Search among oxygen-doped crystals for a target change in volume per atom

Which of 9 oxygen-doped crystals has a change in volume per atom of 0.7 %, within 0.1 %? The change in volume per atom is calculated with LDA in CP2K 2026.2, one candidate at a time.

The table below lists the distance to the site's neighbours of each candidate, taken from earlier calculations.

```
candidate   crystal structure                     defect  mean distance to neighbours (Å)
Ga3P2N                   P3m1  O-doped, cell of 24 atoms                             2.31
InAlN2                   P3m1  O-doped, cell of 36 atoms                             2.09
AlGa2In3N6               P3m1  O-doped, cell of 48 atoms                             2.11
Si3Ge3N8                   Pm  O-doped, cell of 28 atoms                             1.84
ScB2                   P6/mmm  O-doped, cell of 24 atoms                             2.05
Ge3N4                   Fd-3m  O-doped, cell of 28 atoms                             2.04
Sc5AlN6                  P2/m  O-doped, cell of 24 atoms                             2.22
CrMo3CN3                 P3m1  O-doped, cell of 32 atoms                             2.20
GeS                       R3m  O-doped, cell of 32 atoms                             2.67
```

In earlier results for oxygen-doped crystals, crystals with a larger distance to the site's neighbours mostly show a smaller change in volume per atom, and the candidates are chosen accordingly.

O-doped Sc5AlN6 is the first candidate. Its change in volume per atom is −0.4 %. O-doped Ge3N4 follows, as its distance to the site's neighbours of 2.04 Å is smaller and the last result was too low. The result is 1.1 %. A straight line through the last two results puts the target at a distance to the site's neighbours of about 2.09 Å. Of those left, O-doped InAlN2 comes nearest (2.09 Å), and it gives 0.7 %. This matches the target of 0.7 % within the tolerance, and after three runs the crystal sought has been found.